To find the share of Zn replaced by Hg that brings the density of ZnTe (zinc blende) to 5.80 g/cm³ (within 0.10 g/cm³), I ran a series of TM calculations in VASP 6.6.1. For this I'm restricted to runs at 0, 25, 50, 75 and 100 %.

At 100 % the first calculation gives 7.83 g/cm³.

With the first run placed at one end of the range of settings and its result too high, all remaining candidates lie on a single side. Among them, 75 % comes next, and it gives 7.43 g/cm³.

Right direction, not far enough. Going on to 25 % gives 6.38 g/cm³.

That step went the right way but not far enough, so I went further, to 0 %. It gives 5.77 g/cm³.

This is close enough to 5.80 g/cm³, so no further runs were needed.